We seek, among 10 crystals that contain boron, a crystal whose formation energy is −0.2121 eV/atom, to within 0.0400 eV/atom. Candidates are calculated one after another with r2SCAN+D3(BJ) in VASP.

Previous calculations supply the mean nearest-neighbour distance for all candidates. They are listed below.

```
candidate  structure  mean nearest-neighbour distance (Å)
B4PN3          P-6m2                                1.567
Al3B5N8         P3m1                                1.625
GaB3N4          Imm2                                1.501
InBSbAs          R3m                                2.280
AlGaBN3           Cm                                1.707
B4SbN3         P-6m2                                1.724
B6SbN7          Fmm2                                1.484
B7SbN8         P-6m2                                1.602
B4AsN3         P-6m2                                1.615
BTe             R-3m                                1.988
```

For crystals that contain boron, previous results link the two properties. A larger mean nearest-neighbour distance usually comes with a higher formation energy. This guides the choice.

The search starts with B4SbN3. The result is 1.1790 eV/atom. Since the value is too high, the next candidate should have a smaller mean nearest-neighbour distance. For B6SbN7 (1.484 Å), the result is −0.7289 eV/atom. Through the two latest results we draw a straight line, which meets the target near a mean nearest-neighbour distance of 1.549 Å. We take B4PN3, with 1.567 Å, and obtain −0.3572 eV/atom. A straight line through the last two results puts the target at a mean nearest-neighbour distance of about 1.599 Å. Among the remaining candidates, B7SbN8 comes nearest with 1.602 Å, and it gives 0.2839 eV/atom. The rule that guided the search, together with the results obtained, points to a mean nearest-neighbour distance between 1.567 Å and 1.602 Å. No candidate that remains untried has a mean nearest-neighbour distance in this range. The search therefore ends here without a result. Of the crystals computed, B4PN3 came closest, with −0.3572 eV/atom.